### Which biaxial strain in the (0001) plane brings B2PN (R3m) to the wanted strain normal to the plane

Here is how I looked for the biaxial strain in the (0001) plane that brings the strain normal to the plane of B2PN (R3m) to -0.3 %, within 0.1 %. All runs used PET-MAD-S 1.6 in UPET 0.3.1. Only -2, -1, +1 and +2 % are available as settings for these runs.

The first run, at -2 %, gave 0.7 %. With the current value too high, and given that a crystal that is stretched in a plane usually gets thinner across it, the sensible next step was -1 %. It produced 0.3 %. A straight line through the last two runs reaches the target at about +0.5 %. The nearest setting available is +1 %, which gave -0.3 %. That was close enough, so the search ended after three runs.